At which pressure does the mean nearest-neighbour distance of AlIn2As2P (Cm) reach 2.4418 Å, within 0.0020 Å? We answer this with LDA calculations in VASP. The available settings are 0, 1.5, 3 and 4.5 GPa, and no others can be used for a run.

Our first calculation is at 1.5 GPa. It gives 2.4263 Å.

At this point the value is too low. Recall that pressure usually brings the atoms closer together. Following this, we move to 0 GPa, which gives 2.4431 Å.

This matches the target of 2.4418 Å within the tolerance, so the search stops after two runs.